Calculations at the PBE level in VASP were used to locate the strain along [010] under uniaxial stress at which TaNbO5 (Pmc2_1) attains a uniaxial stress of -0.19 GPa, to within 0.04 GPa. Runs can be carried out only at -1.5, -0.75, +0.75 and +1.5 %, with no intermediate settings.

A first calculation at -1.5 % gives a value of -0.39 GPa. With the current value too low, the choice of the next setting follows from the fact that more stretching needs more tensile stress. Accordingly, -0.75 % is calculated next and yields -0.21 GPa. This value is within the tolerance, so the search ends after two runs.